## Protocol: the pressure needed for a target minimum optical phonon frequency of KTcO4 (I4_1/a)

Using the unnamed code with PBE, I determine at which pressure the minimum optical phonon frequency of KTcO4 (I4_1/a) is 82.48 cm⁻¹, to within 0.60 cm⁻¹. The set of settings I can compute is fixed to 0, 3, 6, 9 and 12 GPa, and no other setting can be checked.

The first run, at 0 GPa, gives 63.20 cm⁻¹. 6 GPa is my second choice: the first run sat at one end of the available settings and returned a value that was too low, so the remaining options all lie on one side. The run with 6 GPa gives 79.20 cm⁻¹. Moving in the same direction, I run next at 9 GPa and obtain 82.33 cm⁻¹. That meets the target of 82.48 cm⁻¹ within the tolerance, and the search ends after three runs.

The table below lists all runs described above, in the order in which I made them.

| pressure (GPa) | min. optical phonon at Γ (cm⁻¹) |
|---|---|
| 0 | 63.20 |
| 6 | 79.20 |
| 9 | 82.33 |